At which biaxial strain in the (001) plane does the in-plane stress of Mg2SiSnN4 (I-4) come to −3.2 GPa, within 0.3 GPa? Calculations with PET-OMAD-S in UPET 0.3.1 are used to answer this. The available settings are limited to -2, -1, +1 and +2 %.

At +2 %, the first calculation gives 2.3 GPa. The last result is too high. Given that more stretching needs more tensile stress, the search moves to −1 %. This setting yields −1.4 GPa. A linear estimate based on the last two runs gives roughly −2.5 %. The next run uses −2 %, nearest to that, and yields −3.2 GPa. The result lies close enough to the target of −3.2 GPa, so no further run is needed.

For reference, all runs are tabulated below in the order of execution.

```
strain (%)  in-plane stress (GPa)
2                             2.3
−1                           −1.4
−2                           −3.2
```